# Biaxial strain in the (0001) plane required for a target mean nearest-neighbour distance in Na2MgSn (P6_3/mmc)

For Na2MgSn (P6_3/mmc), the biaxial strain in the (0001) plane that gives a mean nearest-neighbour distance of 3.118 Å within 0.003 Å is determined with PBEsol, using SIESTA 5.4.2. The available settings are limited to -3, -1.5, 0, +1.5 and +3 %.

A first run is made at 0 % and gives 3.094 Å. The value obtained so far is too low. Since stretching a crystal usually moves its atoms apart, +1.5 % was run next, and 3.109 Å was obtained. By linear estimate, the target should be reached at about +2.4 %. The next run is therefore made at +3 %, which gives 3.124 Å. Between the adjacent settings +1.5 % and +3 % the result passes 3.118 Å, but neither run is within the tolerance. The search therefore ends with no setting found. 3.124 Å, for +3 %, is the closest value, and a straight line between the two results reaches 3.118 Å at about +2.4 %.